### Finding the pressure that gives ZnCdW2O8 (P2) the wanted volume per atom

Calculations with VASP at the PBEsol level are employed to determine the pressure at which the volume per atom of ZnCdW2O8 (P2) equals 11.128 Å³ within 0.060 Å³. Because runs can be performed only at 0, 5, 10 and 20 GPa, the discussion that follows is confined to these settings.

At 0 GPa, the initial calculation yields 11.786 Å³. The result so far was too high, and since pressure lowers the volume per atom, the next run used 10 GPa, which gave 11.090 Å³. This value is within the tolerance of the target, so no further runs were needed, and the search was complete after two runs. Between the calculated settings, exactly 11.128 Å³ would correspond to roughly 9.45 GPa.